Screening crystals that contain zirconium for a target Debye temperature

One candidate at a time, PET-OMat-S runs in UPET look for a crystal among 11 crystals that contain zirconium with a Debye temperature of 519.69 K, within 10.00 K. The mean nearest-neighbour distance of every candidate is known from earlier calculations and listed below.

| candidate | structure | mean nearest-neighbour distance (Å) |
|---|---|---|
| ZrNbAg2 | Amm2 | 2.760 |
| ZrTa5C6 | P-3m1 | 2.244 |
| ZrHfNbNiSi4 | Pm | 2.485 |
| Zr2VC3 | Immm | 2.226 |
| Zr2Hf2VN5 | R-3m | 2.227 |
| ZrV2H4 | I4_1/a | 1.837 |
| ZrNi6Si3Ge3 | P-6m2 | 2.419 |
| Zr3CN2 | C2/m | 2.305 |
| ZrTe | NiAs type | 2.936 |
| ZrHf2TiN4 | C2/m | 2.215 |
| ZrTa2Si6 | C222 | 2.604 |

For crystals that contain zirconium, earlier results suggest that the Debye temperature is mostly lower where the mean nearest-neighbour distance is larger, so the choice follows the mean nearest-neighbour distance. ZrHf2TiN4 comes first. Its Debye temperature is 544.47 K. To come down, the next choice is ZrTa5C6, whose mean nearest-neighbour distance of 2.244 Å is larger. It gives 552.27 K. ZrTa5C6 breaks the rule of thumb and moves away from the target. Since mean nearest-neighbour distance is not all that counts, the search goes on. To come down, the next choice is Zr3CN2, whose mean nearest-neighbour distance of 2.305 Å is larger. It gives 661.14 K. The result for Zr3CN2 moved away from the target, against the rule of thumb, so mean nearest-neighbour distance is not all that counts. The search goes on. To come down, the next choice is ZrTa2Si6, whose mean nearest-neighbour distance of 2.604 Å is larger. It gives 522.56 K. This crystal fits the target, so the search stops here.